**The lattice parameter a of NbWSi3Ge (Cm) and the pressure that delivers it**

The question is simple: for which pressure does the lattice parameter a of NbWSi3Ge (Cm) come to 8.5905 Å, within a margin of 0.0050 Å? Calculations with r2SCAN in VASP supply the answer. Any answer has to come from a short list, since runs are available at 0, 2, 4 and 8 GPa and nowhere in between.

A first calculation at 4 GPa comes out at 8.6376 Å.
At this point the value is too high. It is well established that pressure usually shortens the lattice parameters, so 8 GPa is the sensible next step. It gives 8.5933 Å.
That lies within the tolerance, and no further runs are needed.